# HfWC2 (R-3m): volume per atom against biaxial strain in the (11-20) plane

Problem: find the biaxial strain in the (11-20) plane at which the volume per atom of HfWC2 (R-3m) reaches 11.556 Å³ within 0.030 Å³. The volume per atom is calculated with PET-MAD-S 1.6 in UPET 0.3.1. Runs can be performed at -1.2, 0, +1.2 and +2.4 %, and at no other setting.

At 0 % the calculation yields 11.227 Å³.

The setting +2.4 % is chosen next, since the value so far is too low and stretching a crystal usually gives it more volume. The calculation at +2.4 % gives 11.576 Å³. The deviation from 11.556 Å³ is within the tolerance. The search is complete after two runs.